Which of the aluminium-doped crystals that contain sulfur reaches the wanted substitution energy

This search goes through 10 aluminium-doped crystals that contain sulfur to find a substitution energy of 0.98 eV, within 0.09 eV. One candidate is calculated at a time, using PBE in VASP.

The change in volume per atom of each candidate is known from earlier calculations:

| candidate | crystal structure | defect | change in volume (%) |
|---|---|---|---|
| ZnCd2S3 | P3m1 | Al-doped, cell of 36 atoms | 0.9 |
| Zn5SeS4 | I-4 | Al-doped, cell of 30 atoms | 1.7 |
| Sn2TeS3 | Ima2 | Al-doped, cell of 24 atoms | -4.4 |
| Sn2SeS3 | Ima2 | Al-doped, cell of 24 atoms | -2.7 |
| Zn6SeS5 | P3m1 | Al-doped, cell of 36 atoms | 1.5 |
| Cu2ZnSnS4 | I-4 | Al-doped, cell of 32 atoms | -1.9 |
| NiSbS | P2_13 | Al-doped, cell of 24 atoms | 2.9 |
| Zn2SeS | P-4m2 | Al-doped, cell of 32 atoms | 1.6 |
| Mg2Zn2TeS3 | Amm2 | Al-doped, cell of 32 atoms | 1.0 |
| CdZnS2 | P-4m2 | Al-doped, cell of 32 atoms | -0.2 |

Previous results for aluminium-doped crystals that contain sulfur suggest a link: a larger change in volume per atom mostly comes with a higher substitution energy. The choice of candidates follows this. The search starts with Al-doped CdZnS2, which gives 0.05 eV. The value lies below the target, so the next candidate needs a larger change in volume per atom. Al-doped Zn5SeS4, with 1.7 %, gives 0.97 eV. This crystal meets the target, which ends the search after two runs.